Finding a crystal with a chosen effective electron mass among crystals of space group R-3

Which of these 10 crystals of space group R-3 has an effective electron mass of 0.5 mₑ, within 0.1 mₑ? The effective electron mass is calculated for one candidate at a time with rev-vdW-DF2 in VASP 6.6.1. For reference, the table below gives the minimum direct gap of the candidates, taken from earlier calculations.

```
candidate  minimum direct gap (eV)
Ge2H2O3                        4.5
AsI3                           2.0
AgBiP2Se6                      1.2
Sn2S3O12                       2.8
ZnPTe3                         0.6
Si2H2O3                        6.2
CdSnP2S6                       1.4
CdPSe3                         1.3
HfSnO3                         3.3
CdPTe3                         0.5
```

For crystals of space group R-3, the minimum direct gap and the effective electron mass have mostly risen together in earlier results. So we pick candidates with that in mind. The first candidate is Si2H2O3. Its effective electron mass comes out at 1.2 mₑ. The result is too high. We move to HfSnO3, whose minimum direct gap is smaller at 3.3 eV, and get 1.0 mₑ. Since the result is too high, we turn to CdPSe3, which has a smaller minimum direct gap (1.3 eV). It gives 0.2 mₑ. By a linear estimate, the target needs a minimum direct gap of about 2.0 eV. Among the remaining crystals, AsI3 is closest at 2.0 eV. Its result is 0.5 mₑ. This is the crystal we were looking for, so the search stops here.